## Finding the biaxial strain in the (001) plane that gives Fe2Co (Fmmm) the wanted Fermi velocity

At which biaxial strain in the (001) plane does the Fermi velocity of Fe2Co (Fmmm) reach 3.75 ×10⁵ m/s, within 0.01 ×10⁵ m/s? I answer this question with PBE calculations in VASP 6.6.1. I can only run the calculation at the following settings: -3, -2, -1 and 0 %.

My first run is at 0 %. The result is 3.89 ×10⁵ m/s. My first run used a setting at the end of the range, and its value came out too high. Only settings on one side remain, so I try -2 % next, which gives 3.79 ×10⁵ m/s. If I draw a straight line through the last two results, it meets the target near -2.8 %. I run the closest available setting, -3 %, and obtain 3.75 ×10⁵ m/s. That is close enough to the target of 3.75 ×10⁵ m/s, and I stop after three runs.